## A target shear modulus among crystals of two elements

We calculate the shear modulus of 11 crystals of two elements one by one with vdW-DF-cx in SIESTA until one reaches 96.9 GPa within 3.0 GPa. Earlier calculations give the mean nearest-neighbour distance of each candidate, as the following table lists.

\begin{tabular}{lr}
\hline
candidate & mean nearest-neighbour distance (Å) \\
\hline
InSe (NiAs type) & 2.962 \\
MgCl2 (CdI2 type) & 2.530 \\
YPb3 (Cu3Au type) & 3.421 \\
CdTe (zinc blende) & 2.812 \\
CaS (rock salt) & 2.833 \\
Rh2P (antifluorite) & 2.390 \\
GeTe (R3m) & 2.872 \\
InP (wurtzite) & 2.570 \\
GeSe2 (CdI2 type) & 2.607 \\
SnC (zinc blende) & 2.206 \\
Hf3N4 (Fd-3m) & 2.108 \\
\hline
\end{tabular}

The choice follows a trend from earlier results for crystals of two elements: where the mean nearest-neighbour distance is larger, the shear modulus is mostly lower.

Our first calculation, for GeSe2, gives a shear modulus of 20.1 GPa.

To bring the result up, we take a crystal with a smaller mean nearest-neighbour distance, namely Hf3N4 at 2.108 Å. Its result is 96.5 GPa.

With this value within the tolerance, the search has found its crystal after two runs.